# Screening crystals that contain calcium for a specified formation energy

Out of 11 crystals that contain calcium, I looked for one with a formation energy of -0.6526 eV/atom, within 0.0800 eV/atom. Each candidate was calculated in turn using r2SCAN in the unnamed code. The mean atomic mass of each candidate is already known and is listed in the table below.

```
candidate	structure	mean atomic mass (u)
BaCaInRuO6	F-43m	49
Ca2ScBiO6	R-3	43
Sr2CaMgCu4Sb4	C2/m	82
CaMg2Hg3O6	C2/m	66
CaHgBiF	P4/nmm	117
CaTiN2	P-6m2	29
Ca3Zn2CdSe3S3	P31m	58
CaZrF6	Fm-3m	31
SrCaMg2O8	P-1	25
Ca2MgTe3	Cc	81
Ba7CaPb16	Pm	180
```

Among crystals that contain calcium, previous results show that the formation energy is mostly higher where the mean atomic mass is higher, so the choice was guided by the mean atomic mass.

The search started with CaHgBiF, giving a formation energy of -1.6262 eV/atom. Since the result is too low, I moved to Ba7CaPb16, whose mean atomic mass is higher at 180 u, and this gives -0.6038 eV/atom. This lies close enough to the target of -0.6526 eV/atom, so the search ended with this crystal after two runs.